**A search among crystals that contain hafnium for a given volume per atom**

The goal was to identify which of 10 crystals that contain hafnium has a volume per atom of 10.675 Å³ to within 0.500 Å³. For this purpose, the volume per atom was calculated with optB88-vdW in SIESTA 5.4.2, one candidate after another. For all candidates, the mean atomic mass is available in advance and is summarized below.

| candidate | structure | mean atomic mass (u) |
|---|---|---|
| Hf2Te2SeS | P3m1 | 120.5 |
| Sr2HfSnO6 | C2/m | 56.8 |
| HfSnS4 | P-3m1 | 70.9 |
| ZrHfS4 | P2/m | 66.3 |
| HfSnS4 | P2/m | 70.9 |
| HfBrN | Pmmn | 90.8 |
| HfSeS | P2/m | 96.5 |
| HfAlRu3N3 | P-6m2 | 68.8 |
| HfSiO4 | Cmmm | 45.1 |
| Hf2TiNbS8 | Cmm2 | 62.9 |

Earlier results for crystals that contain hafnium link a higher mean atomic mass to a larger volume per atom in most cases, and this tendency served as a guide in choosing among them.

We began with HfBrN, for which the calculation yields 21.252 Å³.

The value exceeds the target, and we therefore selected HfSiO4, whose mean atomic mass of 45.1 u is lower. Its calculation gives 10.406 Å³.

This crystal is therefore the one sought, and the search ended after two runs.